**Which biaxial strain in the (010) plane brings AuTe2I (Pmma) to the desired in-plane stress**

The question was at which biaxial strain in the (010) plane the in-plane stress of AuTe2I (Pmma) comes to 1.15 GPa, within 0.10 GPa. I answered it by calculations with r2SCAN in VASP 6.6.1. Only the settings -3, -1.5, +1.5 and +3 % can be run, and no values in between.

At −3 %, the first calculation gave −1.94 GPa. With the result too low, I relied on the fact that more stretching needs more tensile stress. That points towards +1.5 %, which gave 0.83 GPa.

The last step went the right way but not far enough, so I went further, to +3 %. It gave 1.57 GPa. No setting meets the requirement. The target of 1.15 GPa lies between the results for +1.5 % and +3 %, which are neighbouring settings, but neither result is within the tolerance. The closer of the two is +1.5 %, with 0.83 GPa. A straight line between the two results reaches 1.15 GPa at about +2.1 %.